### In search of the right strain along [0001] under uniaxial stress: the volume per atom of LaYAl2O6 (R32)

The aim here is to find the strain along [0001] under uniaxial stress at which LaYAl2O6 (R32) attains a volume per atom of 10.74 Å³, to within 0.01 Å³. The answer comes from calculations with SevenNet-0, run in SevenNet 0.13.0. Calculations are available only at the following settings: -2, -1, 0, +1 and +2 %.

The search begins at 0 %, where the result is 10.80 Å³. It is well established that stretching a crystal usually gives it more volume. As the current result was too high, the setting -1 % was the sensible next choice, and it returned 10.74 Å³. That is close enough to the target of 10.74 Å³, so the search stops after two runs.